Among 14 crystals of the CsCl type, which one has a maximum zone-centre phonon frequency without LO shift equal to 216.0 cm⁻¹, to within 8.0 cm⁻¹? We answer this by calculating the maximum zone-centre phonon frequency without LO shift of candidates in turn, using PBEsol in Quantum ESPRESSO.

Earlier calculations have provided the bulk modulus for every candidate. These are collected in the following table.

| candidate | bulk modulus (GPa) |
|---|---|
| FeCo | 222.67 |
| TiNi | 176.84 |
| ScPd | 126.10 |
| ScRu | 156.73 |
| ZrZn | 120.35 |
| MgHg | 56.10 |
| AlCo | 195.87 |
| BePd | 193.32 |
| CaHg | 42.47 |
| CdAg | 102.02 |
| VRe | 308.60 |
| AlIr | 248.12 |
| VMo | 244.50 |
| SrHg | 33.33 |

We are guided by earlier results for crystals of the CsCl type: within this group, a higher bulk modulus mostly goes with a higher maximum zone-centre phonon frequency without LO shift. We begin with SrHg, and its maximum zone-centre phonon frequency without LO shift is found to be 90.0 cm⁻¹. That is too low, so we turn to a crystal with a higher bulk modulus: ScRu, whose bulk modulus is 156.73 GPa. It gives 219.7 cm⁻¹. This is the crystal we were looking for, so the search ends here.